### Tuning the mean nearest-neighbour distance of SrCrO2 (P4/mmm) by biaxial strain in the (100) plane

For SrCrO2 (P4/mmm), the biaxial strain in the (100) plane is sought that gives a mean nearest-neighbour distance of 2.1545 Å, with a tolerance of 0.0008 Å. All runs use r2SCAN in VASP 6.6.1. Only the settings -1, 0, +1 and +2 % are available for the calculations.

The first run is made at 0 % and gives 2.1524 Å. The current result is too low. It is known that stretching a crystal usually moves its atoms apart, so the search moves to +2 %, where the value is 2.1569 Å. Drawing a straight line through the two latest results puts the target near +0.9 %, so the next run is at +1 %. It gives 2.1544 Å. The value is within the tolerance, which ends the search after three runs.